Goal: among 12 crystals that contain calcium, find one whose effective electron mass is 0.40 mₑ within 0.02 mₑ. Method: rSCAN calculations in VASP, one candidate after another.

The following table gives the band gap of the candidates, taken from earlier calculations.

```json
[
  {"candidate": "Ba2Ca2BiSbS (I4mm)", "band gap (eV)": 0.8},
  {"candidate": "CaSe (rock salt)", "band gap (eV)": 2.5},
  {"candidate": "CaMgPb2P4 (I-4)", "band gap (eV)": 0.8},
  {"candidate": "Ca2Pb2BiSbS (I4mm)", "band gap (eV)": 0.9},
  {"candidate": "CaTi2PbO6 (P4/mmm)", "band gap (eV)": 2.3},
  {"candidate": "CaSnB2O6 (R-3)", "band gap (eV)": 4.7},
  {"candidate": "CaSnO3 (R-3)", "band gap (eV)": 3.7},
  {"candidate": "CaZnSeS (P3m1)", "band gap (eV)": 2.3},
  {"candidate": "BaCa2PbBiSbS (I4mm)", "band gap (eV)": 0.6},
  {"candidate": "BaCaHf2O6 (Amm2)", "band gap (eV)": 4.3},
  {"candidate": "CaZnSe2 (P3m1)", "band gap (eV)": 1.8},
  {"candidate": "CaCl2 (fluorite)", "band gap (eV)": 5.3}
]
```

To decide which candidate to try, we use what is known about crystals that contain calcium. Earlier results show that those with a larger band gap mostly have a larger effective electron mass.

1. The first calculation is for CaZnSeS and gives 0.22 mₑ.
2. The value is short of the target, so a crystal with a larger band gap comes next. For CaSnO3, with 3.7 eV, the result is 0.39 mₑ.

This crystal meets the target of 0.40 mₑ within the tolerance. The search ends here, after two runs.